## Finding the strain along [001] under uniaxial stress that gives Co3PdB2 (Fmm2) a target uniaxial stress

This entry searches for the strain along [001] under uniaxial stress at which Co3PdB2 (Fmm2) has a uniaxial stress of 3.942 GPa, within 0.800 GPa. All runs use PET-OMat-S in UPET 0.3.1. Runs are available only at -3, -1.5, +1.5 and +3 %.

Starting at −1.5 % gives −4.228 GPa. So far the value is too low. The search moves to +3 % because more stretching needs more tensile stress. Result: 6.257 GPa. A straight line through the last two runs reaches the target at about +2.0 %. The nearest setting available is +1.5 %. It gives 3.382 GPa. This meets the target of 3.942 GPa. No further runs.